# Target band gap of C (diamond) and the corresponding isotropic strain

A band gap of 4.33 eV, within 0.02 eV, was sought for C (diamond) by varying the isotropic strain. All runs were performed with PBE in the unnamed plane-wave code. Calculations can be performed only at the following settings: -3, -2, -1, -0.5, 0, +0.5, +1, +1.5, +2, +2.5 and +3 %.

A first run was made at 0 % and gave 4.13 eV. As the value was too low and the direction of change was not yet known, a second run was made at -1 %. It gave 4.19 eV. According to a straight line through the two latest results, the target lies at about -3.33 %. At -3 %, the nearest possible setting, 4.34 eV was obtained. This result is within the tolerance, so the search was concluded.